Among 12 crystals that contain indium, I searched for the one whose density of states near the Fermi level is 0.50 states/eV per atom, with a tolerance of 0.01 states/eV per atom. I calculated the density of states near the Fermi level for each candidate in turn using RPBE in GPAW.

For each candidate, the volume per atom is known from earlier calculations, as shown in the following table.

```
candidate,structure,volume per atom (Å³)
In2O,Pn-3m,23.38
LaIn3,Cu3Au type,28.35
InAuPd3Sn,P3m1,18.10
InSb,P4/mmm,28.89
In3Bi,Fm-3m,30.48
InP,rock salt,21.70
InBAs2,P3m1,21.68
InAg2Au,P3m1,20.19
InP,WC type,22.65
InAs,rock salt,24.33
InP,NiAs type,22.08
TiInAs2,P3m1,27.95
```

Earlier results for crystals that contain indium show that those with a larger volume per atom mostly have a higher density of states near the Fermi level. I used this to guide my choice. I began the search with InAg2Au and obtained 0.25 states/eV per atom. This was too low, so I chose a crystal with a larger volume per atom next: TiInAs2, whose volume per atom is 27.95 Å³. It gave 0.70 states/eV per atom. The straight line through the two most recent results meets the target at a volume per atom of about 24.50 Å³. The nearest candidate still left was InAs (24.33 Å³), which gave 0.62 states/eV per atom. This was too high, so I chose a crystal with a smaller volume per atom next: InBAs2, whose volume per atom is 21.68 Å³. It gave 0.15 states/eV per atom. I drew a straight line through my last two results, which reaches the target at a volume per atom of roughly 23.65 Å³. I therefore chose In2O, whose volume per atom is 23.38 Å³, and got 0.56 states/eV per atom. Using the last two results for a linear estimate, I expected the target at a volume per atom of about 23.13 Å³. Among the remaining crystals, InP (WC type) with 22.65 Å³ was the nearest, and its result was 0.50 states/eV per atom. So the answer is InP (WC type), with 0.50 states/eV per atom. This took six runs.